## Elastic constant C11 among crystals of three elements

Which of these 15 crystals of three elements reaches an elastic constant C11 of 142.6 GPa? A miss of up to 10.0 GPa is allowed. We compute the elastic constant C11 of one candidate after another, using SevenNet-0 in SevenNet.

Earlier calculations give the mean nearest-neighbour distance of each candidate. They are listed below.

| candidate | mean nearest-neighbour distance (Å) |
|---|---|
| TaAl4C4 (P-3m1) | 2.03 |
| ZrHf3Se8 (P-4m2) | 2.73 |
| AlInS3 (R-3) | 2.45 |
| YVRu2 (P4/mmm) | 2.69 |
| Ca3ZnSe4 (Pm-3m) | 2.92 |
| Si3PbC4 (R3m) | 1.82 |
| Y2AlN3 (P6_3mc) | 2.09 |
| Sc2GeTe4 (I-4m2) | 2.91 |
| Al4NiAg3 (R-3m) | 2.71 |
| CoNiPt (P3m1) | 2.52 |
| Sc3C2I (P-3m1) | 2.43 |
| YHF (half-Heusler) | 2.39 |
| AlCu4Si (P-6m2) | 2.43 |
| Zr6Ga2Ag (P-62m) | 2.91 |
| Zn3CdO4 (P-43m) | 2.04 |

Earlier results for crystals of three elements show a pattern. Those with a larger mean nearest-neighbour distance mostly have a lower elastic constant C11. This guides our choice.

Start with Si3PbC4. The calculated elastic constant C11 is 381.2 GPa. This is above the target. Next comes Al4NiAg3, whose mean nearest-neighbour distance is larger: 2.71 Å. It gives 133.2 GPa. This crystal meets the target of 142.6 GPa. The search is complete.